Using PBEsol in GPAW 26.7.0, we calculate the density of 12 crystals that contain silicon one at a time until one reaches 5.4 g/cm³, within 0.2 g/cm³.

The table below gives the mean atomic mass of each candidate, which is already known.

| candidate | mean atomic mass (u) |
|---|---|
| TaNi6Si4 (P-6m2) | 59 |
| CaCoSi2O6 (C2/c) | 25 |
| ZrHfCo4Si4 (C2/m) | 62 |
| ZrSiGeN4 (Cm) | 35 |
| Si7C (R3) | 26 |
| CoCuSi2 (Pmc2_1) | 45 |
| CoWSi2Ge2 (P4/mmm) | 74 |
| Ti5NiSiPbB (Pm) | 60 |
| Co2NiRuSi8 (Cmmm) | 42 |
| TiNb2PdSi4 (Pm) | 57 |
| Si3SnC4 (Amm2) | 31 |
| ZrNi2PtSi4 (Pm) | 65 |

To decide which candidate to try, we rely on earlier results for crystals that contain silicon, in which those with a higher mean atomic mass mostly also have a higher density.

For the first candidate, TiNb2PdSi4, the calculation gives 6.3 g/cm³. That is too high, so the next candidate should have a lower mean atomic mass: CoCuSi2, with 45 u, which gives 6.0 g/cm³. The result is too high, so we pick Co2NiRuSi8, which has a lower mean atomic mass of 42 u. Its calculation gives 5.3 g/cm³. We have therefore found the crystal in question and can stop here.